Aim: find the strain along [110] under uniaxial stress at which the volume per atom of CrN (I4/mmm) reaches 8.806 Å³, within 0.007 Å³. Calculations with PBE in VASP 6.6.1 answer this. Runs are possible only at -2.4, -1.6, -0.8 and 0 %.

At 0 %, the first run gives 8.851 Å³. The value is too high. We know that stretching a crystal usually gives it more volume. So we move to -0.8 %. The result is 8.803 Å³.

This lies within the tolerance. The search is complete after two runs. An interpolation between runs gives about -0.750 % for exactly 8.806 Å³.